The aim is to find, among 14 crystals of four elements, one with a maximum zone-centre phonon frequency without LO shift of 393.8 cm⁻¹, within 20.0 cm⁻¹. Candidates are calculated one by one with PET-MAD-S 1.6 in UPET 0.3.1.

Earlier calculations give the bulk modulus of each candidate:

```
candidate,bulk modulus (GPa)
CuSnPF (P4/mmm),72.6
ZnHgTeS (R3m),50.4
Al2Ga3As3N2 (Imm2),95.6
Mg2SnPCl3 (P4/mmm),50.6
Cu2HgSiSe4 (I-4),62.2
Al2CuSiN4 (P-6m2),206.4
ZrWMo2N4 (P2/m),288.6
Al2GaInSb4 (R3m),47.8
Zn3Cd2SeS4 (I-4m2),65.6
La2TiMoN4 (P-6m2),188.1
TiVSi3Ge (C2),144.3
Si2Ge3SnN8 (C2),213.5
Ti4TaC2N3 (R3m),253.8
MgCd2HgSe4 (I-42m),47.4
```

Among crystals of four elements, a higher bulk modulus has mostly gone with a higher maximum zone-centre phonon frequency without LO shift in earlier results. The choice follows this trend. For MgCd2HgSe4, the first candidate, the maximum zone-centre phonon frequency without LO shift comes out as 283.5 cm⁻¹. Below the target. Al2Ga3As3N2 has a higher bulk modulus, 95.6 GPa, and gives 698.0 cm⁻¹. A straight line through the last two results puts the target at a bulk modulus of about 60.2 GPa. Cu2HgSiSe4 comes nearest among those left, at 62.2 GPa, and gives 364.3 cm⁻¹. Linear estimate: a bulk modulus of about 65.2 GPa. Nearest remaining candidate: Zn3Cd2SeS4, at 65.6 GPa. Result: 313.6 cm⁻¹. Zn3Cd2SeS4 breaks the rule of thumb by moving away from the target. The bulk modulus is not the only factor. The search continues from here. Since the value is too low, CuSnPF is tried next for its higher bulk modulus of 72.6 GPa. It gives 397.8 cm⁻¹. A match. Search finished after five runs.